This entry searches 10 crystals that contain gallium for a formation energy of −0.4448 eV/atom within 0.0100 eV/atom, calculating one candidate at a time by SevenNet-0 in SevenNet 0.13.0. The mean nearest-neighbour distance of each candidate is known from earlier calculations and is listed below.

```json
[
  {"candidate": "AlGaIn2N4", "structure": "Ama2", "mean nearest-neighbour distance (Å)": 1.979},
  {"candidate": "Al2Ga3InSb6", "structure": "P3m1", "mean nearest-neighbour distance (Å)": 2.707},
  {"candidate": "Mn6GaInC2", "structure": "P4/mmm", "mean nearest-neighbour distance (Å)": 2.079},
  {"candidate": "BaGa3Sn2", "structure": "P-3m1", "mean nearest-neighbour distance (Å)": 3.022},
  {"candidate": "Ga2Ni2Sn", "structure": "P4/mbm", "mean nearest-neighbour distance (Å)": 2.588},
  {"candidate": "AlGaInP3", "structure": "Cm", "mean nearest-neighbour distance (Å)": 2.410},
  {"candidate": "AlGaAsP", "structure": "Cm", "mean nearest-neighbour distance (Å)": 2.405},
  {"candidate": "Ga2O3", "structure": "Pbcn", "mean nearest-neighbour distance (Å)": 1.960},
  {"candidate": "Ga5Sb2AsP2", "structure": "Cm", "mean nearest-neighbour distance (Å)": 2.458},
  {"candidate": "GaRu3", "structure": "Cu3Au type", "mean nearest-neighbour distance (Å)": 2.703}
]
```

Among crystals that contain gallium, a larger mean nearest-neighbour distance has mostly gone with a higher formation energy in earlier results. I let this guide which candidate to try.

Beginning with AlGaAsP, I get −0.4796 eV/atom. Since the result lies below the target, I choose a candidate with a larger mean nearest-neighbour distance. It is Ga5Sb2AsP2 (2.458 Å), and the result is −0.2642 eV/atom. Too high. I therefore pick AlGaInP3, whose mean nearest-neighbour distance is smaller at 2.410 Å, and obtain −0.4281 eV/atom. After three runs, I have not found a suitable crystal. The results and the search rule place the mean nearest-neighbour distance of the wanted crystal between 2.405 Å and 2.410 Å, and no candidate left untried lies in that interval. The nearest value I obtained was −0.4281 eV/atom, for AlGaInP3.